# Search for an effective hole mass target among crystals of space group P4/mmm

The task is to find, among 12 crystals of space group P4/mmm, one with an effective hole mass within 0.060 mₑ of 1.322 mₑ. Each candidate requires a separate r2SCAN calculation in GPAW 26.7.0. Values of band gap for the candidates, from earlier calculations:

```
candidate    band gap (eV)
CsGeIBr2               0.5
Li2PdBr4               0.8
Ba4Hf5PbO15            4.0
Ba3ZrTi2O9             2.2
KZn4As3                0.4
SrMgTe2                0.6
CaTiAl2O6              0.6
NaLaSi2O6              4.1
Cs2SnPbF6              2.2
CsSnIBr2               0.4
Na2BrF                 5.4
CsPbIBr2               1.7
```

The choice is guided by earlier results for crystals of space group P4/mmm, in which a larger band gap was mostly accompanied by a larger effective hole mass.

CsPbIBr2 is calculated first. Its effective hole mass is 0.164 mₑ.

The result falls short of the target. The next candidate has a larger band gap: Na2BrF (5.4 eV), giving 1.327 mₑ.

With this result the crystal matches the target of 1.322 mₑ within the tolerance, and the search stops.